Using MS2 in VASP, we search for the biaxial strain in the (110) plane that brings the band gap of SrTiO3 (cubic perovskite) to 2.14 eV, accepting any result within 0.01 eV. Only the settings 0, +0.8, +1.6 and +2.4 % are available for runs.

A first run at 0 % yields 2.21 eV. The first run already used the setting at the end of the range, and its value came out too high. Only settings on one side remain, so the next run used +1.6 %, which gave 2.08 eV. Drawing a straight line through the last two results puts the target at roughly +0.86 %. The next run was therefore at +0.8 %, the nearest available setting, and gives 2.14 eV. This result is inside the tolerance, so the search is complete.